The aim was to find which of 14 crystals of space group P3m1 has a density of states near the Fermi level of 0.184 states/eV per atom, within 0.040 states/eV per atom. Candidates were calculated one after another using r2SCAN+rVV10 in the unnamed plane-wave code. The crystal structures had been relaxed beforehand with a different method, PBEsol.

For all candidates, the mean atomic mass is known in advance, as listed below.

| candidate | mean atomic mass (u) |
|---|---|
| CoRu | 80.00 |
| In3AsPN | 77.39 |
| IrRu | 146.64 |
| Li3Cu3AsP | 39.67 |
| NiRu | 79.88 |
| Al3AsN2 | 30.65 |
| CuRu | 82.31 |
| Li3Au3AsP | 89.70 |
| Co2Ni2PdPt | 89.46 |
| Li3Ag3AsP | 56.29 |
| Ga3AsN2 | 52.02 |
| RhRu | 101.99 |
| ZrHf2MoN4 | 75.02 |
| In3AsN2 | 74.57 |

For crystals of space group P3m1, earlier results indicate that the density of states near the Fermi level is mostly higher where the mean atomic mass is higher. The choice of candidates follows this trend.

We started with Li3Ag3AsP, which gave 0.027 states/eV per atom. Since the value was below the target, we chose a crystal with a higher mean atomic mass. The choice was In3AsN2, at 74.57 u, which gave 0.145 states/eV per atom. It is therefore the crystal that was looked for. The search required two runs.